Here 9 crystals of space group P4/mmm are searched for a Debye temperature of 495 K, within 8 K. MACE-MPA-0 runs in MACE 0.3.16 take them one after another. Known from earlier calculations, the mean nearest-neighbour distance values of the candidates are as follows.

```
candidate   mean nearest-neighbour distance (Å)
Co4Ni5Mo3                                  2.52
NbRh                                       2.81
Ti2AlGa                                    2.81
AlGaFe2Co4                                 2.48
Ba2CaSn3O9                                 2.23
SrLi4Se2I2                                 2.73
HfCrCN                                     2.17
Ba2TiTaO6                                  2.19
HfZn5Ni                                    2.57
```

Earlier results for crystals of space group P4/mmm show that a larger mean nearest-neighbour distance mostly goes with a lower Debye temperature. This guides the choice.

NbRh comes first, with a Debye temperature of 358 K.

Too low. A crystal with a smaller mean nearest-neighbour distance comes next: Co4Ni5Mo3, at 2.52 Å. It gives 448 K.

To bring the value up, the next candidate has a smaller mean nearest-neighbour distance: Ba2CaSn3O9 (2.23 Å). It returns 487 K.

That matches 495 K within the tolerance, so this is the crystal.